Which biaxial strain in the (001) plane gives Zn2SeS (P-4m2) the wanted band gap

I looked for the biaxial strain in the (001) plane that brings the band gap of Zn2SeS (P-4m2) to 2.23 eV, within 0.01 eV, using r2SCAN+D3(BJ) in GPAW and trying one setting after another. Bear in mind that the calculations can be set up at 0, +1.5, +3 and +4.5 % and at no other settings.

The first run, at 0 %, gave 2.26 eV. Because the run at the end of the range already gave too high a value, the remaining candidates all lay on one side of it. Of those, +3 % was next, and it gave 2.07 eV. Because the target falls between the values at 0 % and +3 %, the obvious next setting was +1.5 %, which gave 2.19 eV. The search ended without a match. The target of 2.23 eV lies between the results for the neighbouring settings 0 % and +1.5 %, but neither comes within the tolerance. 0 % is the closer one, giving 2.26 eV. Interpolating linearly between the two, the target would be reached at about +0.6 %.

All of the runs described so far are listed below, from first to last.

```
strain (%)	band gap (eV)
0	2.26
3	2.07
1.5	2.19
```